Which of 9 crystals of space group Cm has a band gap of 1.4 eV, within 0.1 eV? To find out, I calculated the band gap of the candidates one at a time with AM05 in Quantum ESPRESSO. The calculations used crystal structures that had previously been relaxed with PBE.

The table below lists the mean atomic mass of each candidate, which was known beforehand:

<table>
<tr><th>candidate</th><th>mean atomic mass (u)</th></tr>
<tr><td>Al4As3P</td><td>45.5</td></tr>
<tr><td>AlIn4As2P3</td><td>72.9</td></tr>
<tr><td>Sc2GaInO6</td><td>37.0</td></tr>
<tr><td>Bi2CS</td><td>115.5</td></tr>
<tr><td>In4As3P</td><td>89.4</td></tr>
<tr><td>Sc2AlGa3N6</td><td>34.2</td></tr>
<tr><td>Tl6BiSbO6</td><td>118.1</td></tr>
<tr><td>FeCoNi2Si8</td><td>38.1</td></tr>
<tr><td>Ga4As3P</td><td>66.8</td></tr>
</table>

Among crystals of space group Cm, a higher mean atomic mass has mostly gone together with a smaller band gap in earlier results, and this guided the search. The search began with Sc2GaInO6, which gave 2.6 eV. Since this exceeds the target, I turned to a crystal with a higher mean atomic mass, namely AlIn4As2P3 (72.9 u), and obtained 0.4 eV. This value is too low. A lower mean atomic mass was called for, so I chose Al4As3P, at 45.5 u, which gave 1.4 eV. This crystal is therefore the one sought, found after three runs.